Task: find the strain along [100] under uniaxial stress at which CeAlGe (I4_1md) has a transverse strain of -0.445 %, give or take 0.100 %. Each run uses SevenNet-l3i5 in SevenNet 0.13.0. Runs are only possible at -3, -1.5, +1.5 and +3 %.

To begin, we take -3 %. This yields 0.997 %.

The current value is too high. It is known that a crystal that is stretched in one direction usually shrinks across it. This points towards +1.5 %, which gives -0.478 %. This is within the tolerance, so the search ends.